## A target minimum direct gap among crystals that contain zinc

Calculations with HSE06@PBE in GPAW are used to find which of 12 crystals that contain zinc reaches a minimum direct gap of 2.84 eV, within 0.10 eV. We go through the candidates one by one. The crystal structures were relaxed beforehand with PBE, a different method from the one used for these values. We start from what is known. The following table lists the mean atomic mass of each candidate.

| candidate | mean atomic mass (u) |
|---|---|
| MgZnO2 (P4/mmm) | 30.42 |
| Sr3ZnPtO6 (R-3c) | 56.30 |
| ZnCdHgTe3 (Imm2) | 126.86 |
| Zn2SeS (Pmc2_1) | 60.45 |
| Zn2SiSnN4 (Pc) | 41.70 |
| ZnCd2Se3 (I-4m2) | 87.85 |
| Zn6Te5S (Cm) | 88.53 |
| Mg3Zn3Cd2O8 (P3m1) | 38.87 |
| ZnAs (Pbca) | 70.15 |
| MgZn5O6 (P3m1) | 37.27 |
| MgZn2O3 (P6_3mc) | 33.84 |
| Mg3ZnS4 (Cm) | 33.32 |

A trend from earlier results guides the choice. Among crystals that contain zinc, those whose mean atomic mass is higher mostly have a minimum direct gap that is smaller.

We begin with MgZn5O6. Its minimum direct gap comes out as 2.69 eV.

That is too low, so next we pick a crystal with a lower mean atomic mass: Mg3ZnS4, at 33.32 u. It gives 3.85 eV.

Too high. To bring the value down, we move to a higher mean atomic mass. The next candidate is MgZn2O3 with 33.84 u, and it gives 3.08 eV.

In all, three runs were made, and none produced the crystal we were after. The rule that steered the search, read together with these results, places the wanted mean atomic mass between 33.84 u and 37.27 u. No untried candidate has a value there. The closest was MgZn5O6, at 2.69 eV.